Which of 13 crystals of space group Cm has a density of 2.729 g/cm³, within 0.200 g/cm³? We calculate the density for one candidate at a time with PET-MAD-S 1.6+D3(BJ) in UPET 0.3.1. The following table gives the mean atomic mass of the candidates, known before the search.

```
candidate      mean atomic mass (u)
Al2In4AsPN4                    56.3
Al2B3P5                        24.1
In2BiSbTe6                    132.6
CaNbVO6                        31.1
AlIn3Se4                       85.9
In8TeSe6S                      97.0
InB7N8                         18.9
Bi3SbTeSe3S2                  117.7
W2MoSeS5                       78.1
MgGe2SnN4                      43.0
NaLi2Sc3N3Cl3                  26.7
Cd5PbSe3S3                     91.9
AlIn7S8                        68.0
```

The search draws on earlier results for crystals of space group Cm, which show that a higher mean atomic mass mostly comes with a higher density. We start with In8TeSe6S, which gives 5.440 g/cm³. This is too high, so the next candidate has a lower mean atomic mass: CaNbVO6, at 31.1 u. It gives 4.040 g/cm³. To bring the result down toward the target, we choose a lower mean atomic mass: InB7N8 with 18.9 u, giving 2.709 g/cm³. This crystal is the one the search looks for, so the search ends here.